At which biaxial strain in the (0001) plane does the electronic permittivity of CaMgTe2 (P3m1) come to 5.006, within 0.001? This is determined here by calculations with PBEsol, carried out in VASP. Only the settings 0, +1.2, +2.4 and +3.6 % were available for the runs.

Starting from 0 %, the first result is 5.004. The opening run sat at one end of the available settings, and the value it produced was too low. The remaining candidates all lie on one side, so +1.2 % comes next. Its result is 5.006. Since this falls within the tolerance, the search is finished.